The aim was to find the biaxial strain in its plane at which the film height of NbTeSe (single layer) reached 3.909 Å, within 0.006 Å. This was determined by calculations with PBEsol in the unnamed code. No settings other than -2, -1, 0, +1 and +2 % could be used for the runs.

The initial setting was 0 %, for which 3.883 Å was obtained. Being too low, the result called for a second run, since one run alone did not indicate the direction. At +1 %, the value was 3.852 Å. The last two results, joined by a straight line, pointed to roughly -0.8 %. Since -1 % was the nearest available setting, the run was made there, giving 3.913 Å. This value satisfied the tolerance set for the target, and the search finished after three runs in total.